I ask at which share of Al replaced by Ga the band gap of AlAgS2 (P3m1) reaches 2.379 eV, within 0.050 eV, and answer it with MGGAC calculations in VASP 6.6.1. Before these calculations I relaxed the crystal structures with a different method, HSE06. I can only run calculations at the following settings: 0, 33.3, 66.7 and 100 %.

The run at 100 % comes first and gives 1.736 eV.

I began at an extreme setting, and the value came out too low. That leaves the settings on a single side, and of these I take 33.3 % next. The result is 2.346 eV.

This is within the tolerance, so I stop here.